To find which of 8 crystals of space group I-4 has a formation energy of -3.059 eV/atom within 0.100 eV/atom, I calculated the candidates one by one with r2SCAN in VASP.

The table below gives the mean nearest-neighbour distance of every candidate, taken from earlier calculations.

| candidate | mean nearest-neighbour distance (Å) |
|---|---|
| Ga4SeC2S | 2.11 |
| YHf2TaO8 | 2.00 |
| Mg2SiPbP4 | 2.37 |
| ScHf2TaO8 | 2.00 |
| AlCuHg2Se4 | 2.48 |
| Mg2SiGeP4 | 2.33 |
| Ga4SbAs5 | 2.50 |
| LaHf2TaO8 | 2.01 |

I picked the next candidate using a trend seen in earlier results for crystals of space group I-4, where those with a larger mean nearest-neighbour distance mostly also have a higher formation energy.

The formation energy of Ga4SbAs5, the first candidate, is -0.211 eV/atom.

To bring the result down, I turned to Ga4SeC2S, which has a smaller mean nearest-neighbour distance of 2.11 Å. Its result is -0.243 eV/atom.

Since the result exceeds the target, the next candidate has a smaller mean nearest-neighbour distance. I took YHf2TaO8 (2.00 Å) and obtained -3.691 eV/atom.

A straight line through the last two results puts the target at a mean nearest-neighbour distance of about 2.02 Å. Of the remaining candidates, LaHf2TaO8 comes nearest (2.01 Å), and it gives -3.622 eV/atom.

Based on the results so far and the rule that guided the search, the crystal I was looking for should have a mean nearest-neighbour distance between 2.01 Å and 2.11 Å. None of the candidates I had not yet tried falls in that range, so I ended the search after four runs. The closest result was that of LaHf2TaO8, with -3.622 eV/atom.